# Search over biaxial strain in the (0001) plane for a given in-plane stress of ZrHf2Te3Se3 (P3m1)

The aim of this series of runs is to find the biaxial strain in the (0001) plane at which the in-plane stress of ZrHf2Te3Se3 (P3m1) reaches -0.524 GPa, within 0.100 GPa. Each run is a PBE+D3(BJ) calculation in VASP. Because runs are possible only at -1, -0.5, +0.5 and +1 %, any setting outside this list lies beyond what the data set can address.

The initial run is made at -1 % and gives -0.993 GPa. The result up to here was too low. Given that more stretching needs more tensile stress, the appropriate next setting was -0.5 %, and it gave -0.505 GPa. As this lies within the tolerance of the target, the search ended at this point. If the runs are interpolated, exactly -0.524 GPa is expected at about -0.519 %.